Calculations with PBE in SIESTA serve to find the pressure at which the mean nearest-neighbour distance of CaGa2 (P6_3/mmc) equals 2.779 Å within 0.001 Å. No settings other than 0, 0.5, 1 and 2 GPa were accessible to the calculations.

Starting at 0 GPa, the result is 2.796 Å. The result is too high, and because pressure usually brings the atoms closer together, the search moves to 0.5 GPa, where the value is 2.787 Å.

A straight line through the last two runs reaches the target at about 0.94 GPa. The nearest available setting, 1 GPa, gives 2.779 Å. This is close enough to the target, and three runs suffice.